The search asks which of 11 crystals that contain oxygen has a maximum instantaneous d-shell moment of 1.899 μB, within 0.070 μB. The maximum instantaneous d-shell moment is calculated with PBEsol+DMFT in w2dynamics 1.1.5 on the bands of Quantum ESPRESSO 7.5, one candidate at a time. The crystal structures used here had already been relaxed with HSE06 before these calculations were run. The calculations assume a paramagnet at 600 K. The table below shows the maximum lasting d-shell moment of every candidate, as known from earlier calculations.

| candidate | structure | max. lasting moment of a d shell (μB) |
|---|---|---|
| LiNbO3 | R3c | 0.000 |
| MoO2 | fluorite | 1.869 |
| Mg4VO5 | I4/m | 2.921 |
| TiGeP2O | Cc | 0.000 |
| Ca2YRuO6 | C2/m | 2.395 |
| NaFeSb2O6 | R3 | 4.708 |
| Ca2AlRuO6 | Fm-3m | 2.238 |
| TiO2 | Pbcn | 0.000 |
| Ba2LuRuO6 | Fm-3m | 2.348 |
| SrMnTeO6 | P312 | 2.965 |
| BaNiO2 | Cmcm | 1.793 |

Earlier results for crystals that contain oxygen show that those with a larger maximum lasting d-shell moment mostly have a larger maximum instantaneous d-shell moment, and this guided the choice of candidates.

For LiNbO3, the first crystal tried, the result is 1.360 μB.

The result is too low. A crystal with a larger maximum lasting d-shell moment is chosen next, namely BaNiO2, with 1.793 μB, and the calculation gives 1.875 μB.

This crystal is therefore the one the search was looking for, found after two runs.